### Finding the biaxial strain in the (0001) plane that gives BaPb3 (R-3m) a chosen mean nearest-neighbour distance

At which biaxial strain in the (0001) plane does the mean nearest-neighbour distance of BaPb3 (R-3m) reach 3.3626 Å, to within 0.0009 Å? We answer this with PET-OMAD-S calculations in UPET 0.3.1. Runs are possible only at the following settings: -2.25, -1.5, -0.75 and 0 %.

The search begins with a run at 0 %, which gives 3.3667 Å.

The current result is too high. We know that stretching a crystal usually moves its atoms apart, so we move to −1.5 %, and the value there is 3.3566 Å.

From the last two runs, a linear estimate places the target at about −0.61 %. At −0.75 %, the nearest available setting, we obtain 3.3631 Å.

That is within the tolerance, which ends the search after three runs.